## Selecting a crystal by lattice parameter a from crystals of space group P4mm that contain platinum

To find which of 12 crystals of space group P4mm that contain platinum has a lattice parameter a of 3.5994 Å within 0.0500 Å, I calculated the candidates one by one using the unnamed plane-wave code at the PBE level.

The search draws on the known mean atomic mass of each candidate, given in this table.

| candidate | mean atomic mass (u) |
|---|---|
| PtIrRu3Si5 | 83.09 |
| Fe2Co2Ni3Pt | 75.09 |
| Hf2Pt3Rh3B2 | 127.26 |
| MnFeCo2Ni2Pt2 | 92.02 |
| Ta2Pt3Ir3B2 | 154.54 |
| Co3NiPtSi5 | 57.10 |
| Mn2Pt3Ir3B2 | 129.34 |
| Hf2Pt3Ir3B2 | 154.05 |
| Zr2Pt3Ir3B2 | 136.60 |
| Mn2Fe2Ni5Pt | 71.01 |
| Ti2Pt3Ir3B2 | 127.93 |
| Fe2Co2Au3Pt | 126.94 |

The choice was guided by earlier results for crystals of space group P4mm that contain platinum, in which a higher mean atomic mass mostly came with a larger lattice parameter a.

A first calculation for Ta2Pt3Ir3B2 gave 3.8897 Å. As the result was above the target, the next candidate needed a lower mean atomic mass. Zr2Pt3Ir3B2, with 136.60 u, gave 3.9719 Å. Zr2Pt3Ir3B2 did not follow the expected trend, and its result lies further from the target. Factors other than the mean atomic mass evidently play a part. With the result too high, a lower mean atomic mass was called for, and Fe2Co2Au3Pt (126.94 u) came next, giving 3.9123 Å. I estimated the required mean atomic mass at about 76.23 u with a straight line through the last two points. Fe2Co2Ni3Pt, at 75.09 u, was the closest match left and gave 3.6287 Å. With this result inside the tolerance, this crystal is the one sought, found after four runs.